**Tuning the Debye temperature of ZnCdO2 (P3m1) by share of Cd replaced by Mg**

At which share of Cd replaced by Mg does ZnCdO2 (P3m1) have a Debye temperature of 377.7 K, within 9.0 K? We answer this question with MACE-MPA-0 calculations in MACE 0.3.16. Only the settings 0, 33.3, 66.7 and 100 % are open to us for calculations.

At 100 %, our first run yields 470.6 K. I start at one end of the range, and the result is too high. This leaves settings on one side only. With 66.7 %, the value becomes 381.5 K. This lies within the tolerance of the target, so the search ends after two runs.